Goal: an effective hole mass of 0.35 mₑ, with a tolerance of 0.06 mₑ. Candidates: 12 crystals of two elements. Method: PBE in VASP, one crystal per run.

Below, the band gap of each candidate, taken from earlier calculations.

```
candidate    structure  band gap (eV)
TlBr       zinc blende          2.952
ScN           P6_3/mmc          0.436
MgO             P6_3mc          3.464
AgBr       zinc blende          1.126
MnO2              Pnma          0.802
Si5Ge3            C2/c          0.597
CuCl       zinc blende          0.530
GeTe               R3m          0.549
WSe3           P-42_1m          0.568
Si5Sn3            C2/c          0.485
AgCl         rock salt          0.919
Si5Ge             P2/m          0.541
```

In earlier results on crystals of two elements, band gaps and effective hole masses mostly rise together: a larger band gap, a larger effective hole mass. That guides the choice.

The first candidate is AgCl. Its effective hole mass comes out as 0.73 mₑ.

Above target, so ScN is chosen for its smaller band gap of 0.436 eV. It yields 0.34 mₑ.

Done in two runs: this crystal is the one that was looked for.